This search concerns SiO2 (rutile) and its shear modulus. The target is 217.20 GPa, with a tolerance of 0.90 GPa. The setting to vary is the pressure, and the runs use PBEsol in Quantum ESPRESSO. Calculations are available only at 0, 4, 8 and 16 GPa.

We begin with a run at 0 GPa. This gives 209.82 GPa. The first run was made at a setting at one end of the range, and its value was too low, so only settings on one side remain. The next run therefore uses 4 GPa, which gives 215.44 GPa. The last step helped but did not go far enough. The next run, at 16 GPa, goes further. It gives 226.49 GPa. The results at 4 GPa and 16 GPa bracket the target. So 8 GPa, between these two, is tried next. It gives 220.11 GPa. The search ends without a match. The target 217.20 GPa falls between the results of the neighbouring settings 4 GPa and 8 GPa. Neither lies within the tolerance. The best of the two is 4 GPa, at 215.44 GPa. Interpolating linearly, the target would be reached near 5.5 GPa.